## Tuning the effective electron mass of Al2O3 (C2/m) by share of Al replaced by Ga

This entry tracks a search for the share of Al replaced by Ga that brings the effective electron mass of Al2O3 (C2/m) to 0.29 mₑ, within 0.01 mₑ, using PBEsol calculations in VASP. Calculations are available only at the following settings: 0, 25, 50, 75 and 100 %.

At 0 %, the starting point, the result is 0.37 mₑ. The first run sat at one end of the available settings and its value came out too high. That leaves only the settings on one side, so the next run uses 25 %, which gives 0.36 mₑ.

The direction was right, but the step fell short. The next run, at 50 %, gives 0.32 mₑ. A straight-line estimate through the last two runs lands at about 69 %. Since 75 % is the nearest available setting, that was run next, giving 0.27 mₑ. Neither 50 % nor 75 % gives a result within the tolerance, although these two neighbours enclose the target of 0.29 mₑ. A straight line between their results reaches the target near 65 %. The best available setting is 75 %, which gives 0.27 mₑ.